The aim is to find the uniaxial strain along z that brings the pressure of ZnO (wurtzite) to 2.3 GPa, to within 0.2 GPa. Each run is a calculation with PBE in the unnamed code. Calculations are available only at -3, -2.4, -1.8, -1.2 and −0.6 %.

The first run, at −2.4 %, gives 3.2 GPa.

So far the value is too high. It is known that stretching a crystal lowers the pressure in it, and this points to −1.8 % as the next setting. The calculation there gives 2.4 GPa. The search ends at −1.8 %, where the value of 2.4 GPa meets the target, after two runs.